## Finding the strain along [0001] under uniaxial stress that gives Si3Ge5 (R3m) a target band gap

This search looks for the strain along [0001] under uniaxial stress at which Si3Ge5 (R3m) reaches a band gap of 0.497 eV, within 0.009 eV. I ran the calculations with LDA in SIESTA 5.4.2. In this setup, runs are possible only at 0, +0.75, +1.5 and +2.25 %.

The first run, at 0 %, gave 0.529 eV.

I started at the end of the available range and got a value that was too high. That leaves only the settings on one side, and I continued with +1.5 %, which gave 0.420 eV.

A straight line through the last two runs reaches the target at about +0.44 %. The nearest available setting is +0.75 %, which gave 0.492 eV.

The result lies within the tolerance of the target, so no further runs are needed.